Matching a wanted minimum direct gap among crystals of space group P-4m2

We have 10 crystals of space group P-4m2 and want one with a minimum direct gap of 1.807 eV, allowing 0.080 eV. Calculations with PBEsol in CP2K are made for one candidate at a time. The mean nearest-neighbour distance of each candidate is known from earlier calculations and is listed below.

<table>
<tr><th>candidate</th><th>mean nearest-neighbour distance (Å)</th></tr>
<tr><td>HfSiO4</td><td>1.8797</td></tr>
<tr><td>Cs2K3AgTeO2</td><td>2.6462</td></tr>
<tr><td>LuNbO4</td><td>2.0672</td></tr>
<tr><td>Al2AsP</td><td>2.4146</td></tr>
<tr><td>NaMgCuTe2</td><td>2.8179</td></tr>
<tr><td>HfTiO4</td><td>1.9731</td></tr>
<tr><td>AlInAs2</td><td>2.5306</td></tr>
<tr><td>ZrTiO4</td><td>1.9932</td></tr>
<tr><td>ScZnInC2</td><td>2.2478</td></tr>
<tr><td>HfTiS4</td><td>2.4646</td></tr>
</table>

A useful guide comes from earlier results for crystals of space group P-4m2. Those with a larger mean nearest-neighbour distance mostly have a smaller minimum direct gap, so we pick candidates with this in mind. The search opens with HfTiO4. Its minimum direct gap is 2.398 eV. This is too high, so we turn to a crystal with a larger mean nearest-neighbour distance: ScZnInC2, whose mean nearest-neighbour distance is 2.2478 Å. It gives 0.307 eV. Joining the last two results by a straight line, we expect the target at a mean nearest-neighbour distance near 2.0507 Å. The closest remaining candidate is LuNbO4 (2.0672 Å), which gives 1.859 eV. This value is within the tolerance, so this crystal is the one we wanted.